Using FLEUR at the PBE level, I search for the biaxial strain in the (001) plane that brings the band gap of SrTiO3 (cubic perovskite) to 1.785 eV, with a tolerance of 0.007 eV. For the crystal structures, I relied on a prior relaxation performed with PBEsol. For this question I was limited to 0, +1, +2 and +3 %.

I begin at 0 %, where I find 1.891 eV. My first result, obtained at one limit of the settings, exceeded the target. With only one direction left to explore, I ran +1 % next and obtained 1.837 eV. Drawing a straight line through the two most recent results, I place the target at about +2.0 %. The calculation at +2 %, the closest setting available, yields 1.789 eV. This matches the target of 1.785 eV within the tolerance, so I stopped the search after three runs.